A crystal with a prescribed bulk modulus from among crystals that contain copper

Which of 11 crystals that contain copper reaches a bulk modulus of 133.84 GPa, within 5.00 GPa? To answer this, I computed the bulk modulus of one candidate at a time with PBE in VASP.

Table 1 lists the formation energy of each candidate, taken from earlier calculations.

| candidate | structure | formation energy (eV/atom) |
|---|---|---|
| CuRu3 | P-6m2 | 0.11 |
| CoCu2 | fluorite | 0.66 |
| CoCu | WC type | 0.15 |
| Li2CuS2 | P-4m2 | −0.81 |
| NbCu | P4/mmm | 0.08 |
| AlNiCu2 | F-43m | −0.27 |
| CuAgHgI4 | P222 | −0.37 |
| BaSrCuO3 | C2/m | −2.01 |
| MnAlCoCu | P4mm | −0.18 |
| Al3NiCu2 | P-3m1 | −0.36 |
| Al2CuAg | Pmm2 | −0.07 |

The choice of candidates was guided by earlier results for crystals that contain copper, in which a higher formation energy was mostly accompanied by a higher bulk modulus. I began with MnAlCoCu and found a bulk modulus of 141.46 GPa. The value exceeds the target. I therefore chose a candidate with a lower formation energy, namely AlNiCu2 (−0.27 eV/atom), and obtained 147.71 GPa. For AlNiCu2 the value moved away from the target rather than toward it. The formation energy therefore does not account for everything, but I kept using it as a guide. Since the result is above the target, the next candidate was CuAgHgI4, with a lower formation energy of −0.37 eV/atom. This gave 14.94 GPa. With the result too low, I selected Al3NiCu2, which has a higher formation energy of −0.36 eV/atom. It yielded 134.19 GPa. This crystal is therefore the one I was looking for.